### The ionisation energy of films that contain sulfur: locating a target value

Which crystal has an ionisation energy of 4.571 eV, within 0.060 eV? There are 11 films that contain sulfur to choose from. We calculate the ionisation energy for one at a time, with PBE in GPAW. Earlier calculations give the mean nearest-neighbour distance of each candidate. They are listed below.

```
candidate,crystal structure,film,mean nearest-neighbour distance (Å)
Zn4SeS3(010),Cm,9.8 Å,2.3275
Ti3S2O4(001),–,"7 Å, S at the surface",2.0233
CdHgS2(11-20),P3m1,4.2 Å,2.4761
NaBiS2(11-20),R-3m,6.1 Å,2.7876
CsRbGa2S4(100),C2,14.1 Å,2.5848
RbYS2(11-20),R-3m,8.2 Å,2.8099
NaYS2(11-20),R-3m,8.0 Å,2.6649
Y2Se2S(11-20),P-6m2,8.8 Å,2.6965
SnPb2SeS2(11-20),P3m1,6.4 Å,2.6545
Zn3TeSeS(11-20),P3m1,6.1 Å,2.4017
Na2S(110),antifluorite,9.3 Å,2.7719
```

To choose, we look at earlier results for films that contain sulfur. There, a lower ionisation energy mostly goes with a larger mean nearest-neighbour distance. The search begins with CdHgS2(11-20), which gives 5.942 eV. The value exceeds the target. Next is RbYS2(11-20), with a larger mean nearest-neighbour distance, namely 2.8099 Å. The calculation gives 4.488 eV. The last two results define a straight line. On it, the target falls at a mean nearest-neighbour distance of about 2.7908 Å. NaBiS2(11-20) comes closest, with 2.7876 Å, and gives 4.548 eV. The search ends here, since this crystal is the one we looked for.